For GaAlN2 (Pmc2_1), I'm looking for the strain along [010] under uniaxial stress that gives a volume per atom of 10.712 Å³ ± 0.008 Å³, using r2SCAN in the unnamed plane-wave code. For this check, the available settings are -3, -2, -1 and 0 %, so the answer has to come from one of those.

The first calculation, at 0 %, gives 10.885 Å³.

Stretching a crystal usually gives it more volume. Given that the value is too high, −1 % is the sensible next setting, and it gives 10.829 Å³.

A linear estimate gives about −3.1 %. The closest available setting is −3 %, with 10.717 Å³.

That meets the target of 10.712 Å³ within the tolerance. The search is finished.